For TiNiGe (half-Heusler), the question is what share of Ti replaced by Zr gives a mean nearest-neighbour distance of 2.48 Å, within 0.01 Å. Runs at different settings were calculated in the unnamed code with PBEsol. Calculations can only be carried out at the following settings: 0, 25, 50, 75 and 100 %.

At 0 %, the first calculation gives 2.42 Å. Since the first result was too low and it came from the setting at the very end of the range, the search had to move in the only direction left. This led to 25 %, which gave 2.43 Å.

The result is closer but still short of the target, so the next run is at 50 %, further in the same direction. It gives 2.46 Å. A straight line through the last two runs reaches the target at about 67 %. The nearest setting available is 75 %, which gives 2.48 Å. The result is within the tolerance, so the search is complete after four runs.